### Search over pressure for a wanted minimum direct gap in Ba2Na2H3F3 (P-4m2)

Which pressure brings the minimum direct gap of Ba2Na2H3F3 (P-4m2) to 4.81 eV within 0.01 eV? HSE06@PBE runs in GPAW decide it. Geometries come from an earlier relaxation with PBEsol. The settings are limited to 0, 3, 6 and 12 GPa.

The first setting, 0 GPa, gives 4.68 eV.

Too low at the first run, which used the outermost setting. The next run therefore uses 3 GPa and gives 4.81 eV. This is within tolerance, and the search ends after two runs.